So we have 12 crystals of space group I-4m2 to pick from. Target longitudinal speed of sound: 7.805 km/s, tolerance 0.100 km/s. Calculations are PBEsol in the unnamed code, one crystal at a time.

First, the volume per atom of each candidate. These come from earlier calculations.

```json
[
  {"candidate": "Ga2InAs3", "volume per atom (Å³)": 24.45},
  {"candidate": "AlGa2As3", "volume per atom (Å³)": 22.73},
  {"candidate": "Ti2Mo2CN", "volume per atom (Å³)": 12.37},
  {"candidate": "AlGa2P3", "volume per atom (Å³)": 20.24},
  {"candidate": "CoNiCuMo", "volume per atom (Å³)": 11.62},
  {"candidate": "InAgAu2", "volume per atom (Å³)": 17.82},
  {"candidate": "VWC", "volume per atom (Å³)": 11.62},
  {"candidate": "Ga3In2N5", "volume per atom (Å³)": 12.91},
  {"candidate": "AlGaSbP", "volume per atom (Å³)": 24.28},
  {"candidate": "Zn5Se2S3", "volume per atom (Å³)": 20.43},
  {"candidate": "Ga2CuPSe2", "volume per atom (Å³)": 21.01},
  {"candidate": "ZrHfTi2N4", "volume per atom (Å³)": 10.55}
]
```

Earlier results on crystals of space group I-4m2 tell us something. Volumes per atom and longitudinal speeds of sound mostly move in opposite directions there. A larger volume per atom points to a lower longitudinal speed of sound. That guides the search. For Ga3In2N5, the longitudinal speed of sound is 6.402 km/s. That's our starting point. Too low. So next we want a smaller volume per atom. That's CoNiCuMo, at 11.62 Å³. It gives 6.124 km/s. The result for CoNiCuMo moved away from the target. That goes against the rule of thumb. So the volume per atom isn't all that counts. We keep going. Next, ZrHfTi2N4 was chosen for its smaller volume per atom of 10.55 Å³, since the previous value was too low. It yields 7.851 km/s. That is close enough to 7.805 km/s. We are done after three runs.